For Ba2TiSnO6 (P4/mmm), we look for the biaxial strain in the (001) plane that brings the band gap to 1.74 eV, allowing a tolerance of 0.01 eV. Each run is a calculation with PBEsol in VASP 6.6.1. It is worth stating the constraint explicitly: the only settings available for runs are -1.2, 0, +1.2 and +2.4 %.

The first run, at 0 %, gives 1.82 eV.

The value is above the target. With a single point the direction is not yet known, so a second run follows at +2.4 %. It gives 1.72 eV.

With the target between the values at 0 % and +2.4 %, we choose +1.2 %, which sits between them, and get 1.78 eV.

Here the search ends without a match. The settings +1.2 % and +2.4 % are neighbours, and the target of 1.74 eV falls between their results, but neither result lies within the tolerance. The closer of the two is +2.4 %, at 1.72 eV. A straight line between the two results would reach the target at about +2.0 %.